Using LDA in SIESTA, we searched for the strain along [1-100] under uniaxial stress giving a volume per atom of 9.640 Å³ for Ga2O3 (R-3c), to within 0.005 Å³. The search was limited to the settings for which runs were possible, namely -1.5, -0.75, 0, +0.75 and +1.5 %.

Starting at 0 %, we obtained 9.585 Å³.

The result so far was too low. It is known that stretching a crystal usually gives it more volume, so +1.5 % was chosen next and gave 9.637 Å³. The value was within the tolerance, which ended the search.